The task is to find which of 14 films that contain selenium has an ionisation energy of 5.276 eV, to within 0.050 eV. The ionisation energy is calculated for one candidate at a time with HSE06@PBE in GPAW. Relaxed structures from PBEsol served as the starting point for these calculations.

The band gap of each candidate is known from earlier calculations and is listed below.

\begin{tabular}{lrrr}
\hline
candidate & crystal structure & film & band gap (eV) \\
\hline
LiAsSe2(110) & C2/m & 10.8 Å & 0.95 \\
Cd3TeSe2(10-10) & – & 11 Å, Te at the surface & 1.46 \\
NaInSe2(11-20) & R-3m & 4.0 Å & 3.05 \\
Zn2TeSe(11-20) & P3m1 & 6.2 Å & 2.95 \\
NaSbTeSe(11-20) & R3m & 8.4 Å & 1.47 \\
Na3PSeS3(001) & – & 14 Å, Se at the surface & 3.23 \\
Ga2Se3(010) & Cc & 17.5 Å & 2.14 \\
Zn2HgSeS2(100) & Imm2 & 7.9 Å & 2.55 \\
Cd3Se2S(10-10) & – & 11 Å, S at the surface & 2.06 \\
GePbSe2(110) & – & 9 Å, Ge at the surface & 1.13 \\
PdPtSe2S2(001) & P2\_1/c & 11.2 Å & 0.45 \\
SnPbSeS(11-20) & R3m & 4.2 Å & 1.88 \\
LaBiSe2O(100) & P4/nmm & 8.2 Å & 1.52 \\
MgZn3Se2S2(11-20) & P3m1 & 3.9 Å & 4.06 \\
\hline
\end{tabular}

For films that contain selenium, previous results indicate that the ionisation energy is mostly higher where the band gap is larger. The choice of the next candidate follows this trend.

GePbSe2(110) was calculated first and gives 5.543 eV. The value exceeds the target. We therefore moved to LiAsSe2(110), whose band gap is smaller at 0.95 eV, and obtained 5.401 eV. Since the value is too high, the search moves to a smaller band gap and takes PdPtSe2S2(001) (0.45 eV), which yields 5.310 eV. That matches the target of 5.276 eV, so this is the crystal being looked for.